The question here is at which biaxial strain in the (001) plane the maximum zone-centre phonon frequency without LO shift of TaC (rock salt) reaches 563.9 cm⁻¹, within 4.0 cm⁻¹. We answer it with PBE calculations in VASP. Keep in mind that runs are possible only at -2.4, -1.6, -0.8 and 0 %, and at no other setting.

At -1.6 %, our first calculation comes out at 593.0 cm⁻¹. The value is above the target, and one point doesn't show us the direction. A second run at -2.4 % gives 619.8 cm⁻¹. The linear estimate from the last two runs is about -0.73 %. We take -0.8 %, the nearest setting we have, which gives 565.8 cm⁻¹. This result is close enough to the target of 563.9 cm⁻¹, which ends the search.